Selecting among crystals of the CsCl type by lattice parameter a

Calculations with PET-OMat-S in UPET determine the lattice parameter a of 8 crystals of the CsCl type, one at a time, until one comes to 2.8919 Å, within 0.0400 Å.

The mean atomic mass is already known for each candidate:

| candidate | mean atomic mass (u) |
|---|---|
| VFe | 53 |
| GdMg | 91 |
| LiIn | 61 |
| YSb | 105 |
| LiPd | 57 |
| RuSi | 65 |
| VCu | 57 |
| AlCo | 43 |

Earlier data on crystals of the CsCl type show that the lattice parameter a is mostly larger where the mean atomic mass is higher. This holds for crystals of the CsCl type and directs the search.

The search starts with LiPd, which gives 2.9930 Å. Too high, so the search moves to a lower mean atomic mass. VFe, with 53 u, gives 2.8776 Å. The search ends with this crystal, which meets the target of 2.8919 Å after two runs.